**Search for a given elastic constant C11 among crystals that contain magnesium**

Among 11 crystals that contain magnesium, one is sought whose elastic constant C11 equals 177 GPa, to within 7 GPa. Candidates are calculated one after another with SevenNet-0, using SevenNet. The table below lists the formation energy of every candidate, taken from earlier calculations.

\begin{tabular}{lrr}
\hline
candidate & structure & formation energy (eV/atom) \\
\hline
Mg3SeO2 & P-3m1 & -1.941 \\
MgZnAl4O8 & F-43m & -2.839 \\
Mg3Se2S & I-4m2 & -1.304 \\
MgAuSn & P6\_3mc & -0.389 \\
Mg3SO2 & P-3m1 & -2.083 \\
Mg3GaN & Pm-3m & -0.388 \\
MgPbSeS & P-6m2 & -0.842 \\
MgGeN2 & R-3m & -0.381 \\
Mg2Au3 & P-3m1 & -0.461 \\
MgZn2SnO4 & P-42m & -1.554 \\
Mg6CdSn & P4/mmm & -0.090 \\
\hline
\end{tabular}

The choice of candidates rests on earlier findings for crystals that contain magnesium, according to which their formation energies and elastic constants C11 mostly vary in opposite directions.

The initial candidate, MgAuSn, gives a value of 71 GPa. Because this value is below the target, the next calculation concerns Mg3Se2S, whose formation energy is lower, at -1.304 eV/atom. It returns 77 GPa. As the result is too low, Mg3SO2 is chosen next, its formation energy of -2.083 eV/atom being lower. It produces 177 GPa. With this value the search is complete, as this crystal meets the requirement.